## Matching a wanted formation energy within crystals that contain molybdenum

AM05 calculations in SIESTA, one candidate at a time, are used to find which of 13 crystals that contain molybdenum has a formation energy of -0.57 eV/atom to within 0.09 eV/atom.

Known mean nearest-neighbour distances of the candidates, from earlier calculations:

```
candidate           mean nearest-neighbour distance (Å)
ZrMoN2 (P3m1)                                     2.210
Li2HfMoO6 (R3)                                    1.947
Ni3Mo (Pmmn)                                      2.470
WMoN2 (P6_3/mmc)                                  2.149
TaMo (CsCl type)                                  2.769
Nb5Mo3 (R32)                                      2.636
TiRuWMoO8 (Pm)                                    1.930
MoSiAs (P4/nmm)                                   2.552
Ta2Mo2Si7Ge (Imm2)                                2.638
BaSrNiMoO6 (F-43m)                                2.112
Ti2MoN3 (Immm)                                    2.090
ZrMo5N6 (C2/m)                                    2.124
TiVMoN3 (Imm2)                                    2.059
```

Among crystals that contain molybdenum, a larger mean nearest-neighbour distance has mostly gone with a higher formation energy in earlier results. The search uses this to pick candidates.

Run 1, BaSrNiMoO6: -2.29 eV/atom. Too low. Ta2Mo2Si7Ge, whose mean nearest-neighbour distance is 2.638 Å, is larger in mean nearest-neighbour distance and gives -0.54 eV/atom. The result is close enough to -0.57 eV/atom, and the search ends with this crystal.